The question is at which biaxial strain in the (100) plane the band gap of SnO2 (rutile) reaches 3.085 eV. A tolerance of 0.030 eV is allowed. Calculations with HSE06 in the unnamed code answer it. Only the following settings can be computed: -3.6, -2.4, -1.2 and 0 %.

A run at 0 % comes first. It returns 2.927 eV.

An extreme setting was tried first. The value there is too low. Only one direction is left open. Setting −1.2 % is run next. It yields 3.079 eV.

The run at −1.2 % gives 3.079 eV, which meets the target. In total, two runs were made.